Let us ask at what share of Te replaced by S the band gap of SrTe (rock salt) equals 2.51 eV, allowing a tolerance of 0.04 eV. The answer comes from calculations with HSE06@PBE, made in GPAW. The structures used here are not relaxed with the present method but had been relaxed earlier with PBEsol. For this question the available settings are 0, 25, 50, 75 and 100 %, and the answer must be drawn from among them.

At 100 %, the starting point, the result is 3.46 eV. A value that is too high at the very edge of the range leaves only one side to search. Of the settings on that side, 75 % comes next. It gives 3.05 eV. The last two runs, joined by a straight line, point to roughly 42 %. At 50 %, the nearest available setting, the result is 2.69 eV. Continuing in the same direction to 25 %, since the last step fell short, we find 2.58 eV. A straight line through the last two runs reaches the target at about 9 %. The nearest setting available is 0 %, which gives 2.39 eV. The search ends without a setting that meets the tolerance. The neighbouring settings 0 % and 25 % give results on either side of 2.51 eV, and of these 25 % comes closest, with 2.58 eV. Interpolating linearly between them places the target at about 16 %.